For ZrO2 (P4_2/nmc), the mean nearest-neighbour distance should come to 2.0783 Å, within 0.0006 Å, and the task is to find the strain along [001] under uniaxial stress that does this. Calculations are made with PBEsol in Quantum ESPRESSO. The setup allows runs at -1, 0, +1 and +2 %, with no settings in between or beyond these.

The run at 0 % comes out at 2.0738 Å.

The value is too low, but one point does not show the direction. I try +2 % next, which gives 2.0659 Å.

The straight line through the two latest points crosses the target at roughly −1.1 %. At −1 %, the nearest setting, the value is 2.0781 Å.

With this result inside the tolerance, the search is complete after three runs.

Below is the full list of these runs, in the order in which they were run.

\begin{tabular}{lr}
\hline
strain (\%) & mean nearest-neighbour distance (Å) \\
\hline
0 & 2.0738 \\
2 & 2.0659 \\
-1 & 2.0781 \\
\hline
\end{tabular}